### Selecting from films that contain tellurium by ionisation energy

Which of 11 films that contain tellurium has an ionisation energy of 5.47 eV, within 0.03 eV? We calculate the ionisation energy for one candidate at a time, with LDA in CP2K. We take the structures as relaxed with r2SCAN.

We already know the band gap of every candidate from earlier calculations. Here they are.

| candidate | crystal structure | film | band gap (eV) |
|---|---|---|---|
| CdPbTeSe(11-20) | R3m | 6.4 Å | 1.536 |
| Hg5TeSe4(100) | I-4m2 | 4.4 Å | 1.056 |
| Sc2GeTe4(100) | I-4m2 | 5.9 Å | 0.770 |
| MgTe(10-10) | wurtzite | 4.0 Å | 2.806 |
| ZnHg4Te5(11-20) | R3m | 4.5 Å | 1.607 |
| ZnTe(10-10) | P6_3mc | 11.1 Å | 1.313 |
| MgCdTe2(11-20) | P3m1 | 9.2 Å | 2.004 |
| Zn5TeS4(100) | I-4m2 | 5.9 Å | 1.383 |
| CdPb4Te4S(11-20) | R3m | 8.8 Å | 0.903 |
| Cu2SnTe3(100) | Imm2 | 4.3 Å | 0.320 |
| ZnCdHgTe3(11-20) | P3m1 | 4.5 Å | 1.923 |

We draw on earlier results for films that contain tellurium. In these, a larger band gap mostly means a higher ionisation energy. That steers the choice. We start with ZnTe(10-10). The result is 5.28 eV. This is too low. So we pick a crystal with a larger band gap: ZnHg4Te5(11-20), with 1.607 eV. It gives 5.31 eV. We need a higher value, so we move to a larger band gap. ZnCdHgTe3(11-20) has 1.923 eV and gives 5.49 eV. This is within the tolerance of the target, and the search stops after three runs.